The task is to find the share of As replaced by P at which the band gap of InAs (zinc blende) reaches 0.522 eV, within 0.040 eV. Each run is an r2SCAN calculation in VASP. Only the settings 25, 50, 75 and 100 % are supported for runs.

The initial run is made at 25 % and gives 0.303 eV. Only settings on one side of the first run remain, since that run sat at the end of the range and fell below the target. Running 50 % gives 0.524 eV. With this result inside the tolerance, the workflow finishes after two runs.